Finding the biaxial strain in the (110) plane that gives CoPt3 (Cu3Au type) the right Fermi velocity

This search looks for the biaxial strain in the (110) plane that brings the Fermi velocity of CoPt3 (Cu3Au type) to 3.267 ×10⁵ m/s, to within 0.010 ×10⁵ m/s, using PBEsol in Quantum ESPRESSO. Because runs can only be performed at -1, 0, +1 and +2 %, the question comes down to choosing among these settings.

A first calculation at 0 % yields 3.366 ×10⁵ m/s.

That is too high, but a single run does not reveal which way to go, so a second run follows at +1 %. It gives 3.267 ×10⁵ m/s.

That falls inside the tolerance, which brings the search to a close.